For YCl (single layer), we search for the share of Cl replaced by I that yields a mean nearest-neighbour distance of 3.117 Å, allowing a deviation of 0.020 Å. Each trial is a calculation with MACE-MPA-0 in MACE. The settings available for the runs are limited to 0, 33.3, 66.7, 83.3 and 100 %.

We begin at 66.7 %, where the calculation yields 2.879 Å. So far the value is below the target. To learn which way to go, we make a second run at 83.3 %, and it returns 3.002 Å. A linear estimate from the last two runs places the target at roughly 99 %, so the next run is at the nearest available setting, 100 %. It gives 3.124 Å. That is within the tolerance around the target of 3.117 Å, which brings the search to an end.